At which pressure does the minimum direct gap of SrSnO3 (cubic perovskite) come to 3.202 eV, within a tolerance of 0.040 eV? To answer this, a series of r2SCAN calculations was run in VASP 6.6.1. Calculations are available only at 0, 2.5, 5 and 10 GPa, so the answer can be given only in terms of these settings.

The first run, at 0 GPa, gives 2.998 eV. The opening run used a setting at the limit of the range, and its value turned out to be too low. This left only one side of the range open, so the search moved on to 2.5 GPa, where the value was 3.207 eV. No further calculation is required, as this result already lies within the tolerance. Interpolation between the calculated points places the setting for exactly 3.202 eV at about 2.44 GPa.